# Search over pressure for a target maximum zone-centre phonon frequency without LO shift in MgSiAs2 (I-42d)

This section determines the pressure required for MgSiAs2 (I-42d) to reach a maximum zone-centre phonon frequency without LO shift of 395.43 cm⁻¹ within 0.60 cm⁻¹. All runs were performed in the unnamed plane-wave code at the r2SCAN level. No settings other than 0, 0.5, 1 and 2 GPa are accessible in the calculations.

Starting at 0 GPa gave 392.51 cm⁻¹. A value that was too low was obtained with the first run, which used an extreme setting. Settings on one side only are left to be tried. 1 GPa was run next and yielded 399.06 cm⁻¹. From a straight line through the last two points, the target is expected at approximately 0.45 GPa, so the nearest available setting, 0.5 GPa, was used next, giving 395.82 cm⁻¹. The target of 395.43 cm⁻¹ is thereby met within the tolerance, and the search was stopped.

The sequence of runs is reproduced in the table that follows.

```
pressure (GPa)	max. phonon at Γ, no LO shift (cm⁻¹)
0	392.51
1	399.06
0.5	395.82
```